### Search over strain along [100] under uniaxial stress for a target volume per atom of VS (Pnma)

For VS (Pnma), the strain along [100] under uniaxial stress is varied until the volume per atom comes to 13.596 Å³, within 0.006 Å³. The calculations use SevenNet-l3i5 in SevenNet 0.13.0. Runs are possible at -1.6, -0.8, 0, +0.8 and +1.6 % only.

At 0 %, the result is 13.608 Å³. Value too high. The correction follows from the fact that stretching a crystal usually gives it more volume, so -1.6 % is run next and gives 13.546 Å³. The results at -1.6 % and 0 % lie on either side of the target. A run at -0.8 % gives 13.579 Å³. Between the neighbouring settings -0.8 % and 0 % the result passes through 13.596 Å³, yet neither is within tolerance. The nearer of the two is 0 %, giving 13.608 Å³. The linear estimate for the target is about -0.33 %.